A target effective electron mass among crystals that contain antimony

I searched 10 crystals that contain antimony for an effective electron mass of 0.166 mₑ, allowing 0.010 mₑ either way, calculating one candidate at a time with PBE+D3(BJ) in GPAW 26.7.0. The geometries were relaxed with PBE in a separate step before I ran these calculations. The table below lists the band gap of each candidate, taken from earlier calculations.

| candidate | structure | band gap (eV) |
|---|---|---|
| Li2BiSbO6 | R3 | 1.7 |
| Al2SbAs | Pmc2_1 | 0.9 |
| AlInSbP | Cm | 0.4 |
| Al2SbAs | Pca2_1 | 1.2 |
| AlSb | wurtzite | 1.0 |
| Al2B3Sb5 | C2 | 0.7 |
| CdSb2 | Pna2_1 | 0.6 |
| Al5Sb2As2P | Cm | 0.9 |
| Al6SbAs3P2 | Cm | 1.3 |
| Ga8SbP7 | Cm | 0.5 |

Among crystals that contain antimony, the earlier calculations mostly pair a larger band gap with a larger effective electron mass. I applied this rule only to crystals that contain antimony when choosing the next candidate.

1. I started with Al2SbAs (Pmc2_1), whose effective electron mass came out as 0.126 mₑ.
2. The value lies below the target, so I went on to AlSb, whose band gap is larger (1.0 eV). It gave 0.151 mₑ.
3. The last two results place the target at a band gap of about 1.1 eV on a straight line. Nearest among the remaining crystals is Al2SbAs (Pca2_1) (1.2 eV), which gave 0.169 mₑ.

That matches the target of 0.166 mₑ within the tolerance, which makes this crystal the one sought. The search took three runs.